Which of 8 crystals of space group R3m has an elastic constant C33 of 471 GPa, to within 20 GPa? The elastic constant C33 is calculated with PET-OMAD-S in UPET, one candidate at a time.

The volume per atom of every candidate is already known from earlier calculations. The values are these.

| candidate | volume per atom (Å³) |
|---|---|
| MgZn3HgS5 | 21.0 |
| InBSbN | 17.0 |
| AuSbTe2 | 26.3 |
| TiNbC | 13.4 |
| TaVMo2C4 | 10.0 |
| TaMoN | 12.4 |
| Mg4TeSeS2 | 25.9 |
| Na4HgRh2Si | 17.8 |

For crystals of space group R3m, earlier results link a larger volume per atom with a lower elastic constant C33 in most cases. That trend steers the choice of candidate.

Mg4TeSeS2 is calculated first and gives 76 GPa.

That is too low, so next comes a crystal with a smaller volume per atom: TaMoN, at 12.4 Å³. It gives 465 GPa.

The crystal matches the target of 471 GPa, so no further crystals need checking.